The question was at which biaxial strain in the (0001) plane the mean nearest-neighbour distance of Tl3Br2Cl (P-6m2) reaches 3.369 Å, within 0.002 Å. We answered it with PBE calculations in SIESTA. Only the settings -2.4, -1.2, 0, +1.2 and +2.4 % were available for the runs.

A first run was made at −2.4 % and gave 3.320 Å. Because stretching a crystal usually moves its atoms apart and the last result was too low, the next setting followed directly: −1.2 %. Its run gave 3.331 Å. The last two runs, joined by a straight line, pointed to about +2.9 %. The next run was at +2.4 %, the nearest available setting, and gave 3.368 Å. It lay within the tolerance, and the search stopped there.